Among 12 crystals that contain zinc, the search is for one with a minimum direct gap of 1.8 eV within 0.1 eV, using LDA calculations in CP2K 2026.2, one candidate at a time.

The table below lists the mean nearest-neighbour distance for each candidate, taken from earlier calculations.

| candidate | mean nearest-neighbour distance (Å) |
|---|---|
| Zn6SeS5 (P3m1) | 2.3072 |
| Zn3HgTe4 (Amm2) | 2.6333 |
| Mg2ZnCl6 (C2/m) | 2.4463 |
| ZnSeO4 (I4_1/a) | 1.7229 |
| ZnSiN2 (R-3m) | 1.9708 |
| ZnGe2O3 (C2/m) | 1.9801 |
| ZnCd3Te4 (P3m1) | 2.7246 |
| Mg5ZnO6 (R3) | 1.9620 |
| Mg2ZnC3N6 (C2/m) | 1.4609 |
| ZnSn5O6 (P4mm) | 2.1491 |
| ZnSn2O3 (C2/m) | 2.0861 |
| Mg3ZnS4 (R-3m) | 2.5493 |

The choice draws on earlier results for crystals that contain zinc: those with a larger mean nearest-neighbour distance mostly show a smaller minimum direct gap.

The first candidate is Mg5ZnO6, with a minimum direct gap of 2.7 eV.

Since the result is above the target, the next candidate has a larger mean nearest-neighbour distance. The choice is Zn6SeS5 (2.3072 Å), which gives 1.6 eV.

From a linear estimate through the last two results, the target lies near a mean nearest-neighbour distance of 2.2444 Å. The closest remaining candidate is ZnSn5O6, at 2.1491 Å, which gives 1.0 eV.

Against the rule of thumb, ZnSn5O6 takes the result further from the target. The mean nearest-neighbour distance alone does not decide, and the search goes on. With the result too low, ZnGe2O3 is chosen for its smaller mean nearest-neighbour distance of 1.9801 Å. It yields 2.1 eV.

Too high. Next comes ZnSn2O3, whose mean nearest-neighbour distance is larger, at 2.0861 Å, and its result is 1.7 eV.

After five runs, ZnSn2O3 reaches 1.7 eV and so meets the target of 1.8 eV.